# ZrO2 (P2_1/c): the biaxial strain in the (010) plane needed for a target minimum direct gap

The aim is the biaxial strain in the (010) plane at which the minimum direct gap of ZrO2 (P2_1/c) comes to 6.01 eV, within 0.01 eV. The runs use HSE06@PBE in GPAW. The crystal structures were relaxed beforehand with LDA. Only the settings -2.25, -1.5, -0.75 and 0 % can be computed.

At 0 %, the first run yields 5.75 eV. An extreme setting was tried first and returned a value below the target. The search continues on the one side left, with -1.5 %, which gives 5.89 eV. A straight line through the last two runs reaches the target at about -2.79 %. The nearest available setting, -2.25 %, gives 6.00 eV. That result meets the target of 6.01 eV within the tolerance. The search stops after three runs.